## Finding the pressure that gives AlNi (CsCl type) a set elastic constant C44

The elastic constant C44 of AlNi (CsCl type) depends on the pressure. We look for the setting that gives 141.3 GPa, within 0.9 GPa. Each run uses PBEsol in Quantum ESPRESSO. We can run the calculation only at 0, 2.5, 5 and 7.5 GPa.

We begin with 0 GPa. This gives 128.7 GPa. With the first run placed at the extreme end of the range and its result too low, the search could only move in one direction. 5 GPa was therefore tried next, giving 141.3 GPa. This lies within the tolerance of the target, so the search ends.